**Finding the pressure at which Ga2TeS (P4/mmm) reaches a target lattice parameter a**

Our aim is to find the pressure at which Ga2TeS (P4/mmm) has a lattice parameter a of 3.852 Å, within 0.003 Å. To this end we carry out a series of PBEsol calculations in ABINIT 10.8.3. The calculations, however, can be carried out only at 0, 1, 2 and 4 GPa, so any answer has to come from among these settings.

Starting at 0 GPa, we obtain 3.919 Å. We know that pressure usually shortens the lattice parameters. With the current value too high, this points us toward 2 GPa, and the run there gives 3.882 Å. By a linear estimate from the last two runs, the target should lie at about 3.6 GPa. The run at 4 GPa, the nearest setting available, gives 3.850 Å. Since this is within the tolerance of the target, the search ends at this point.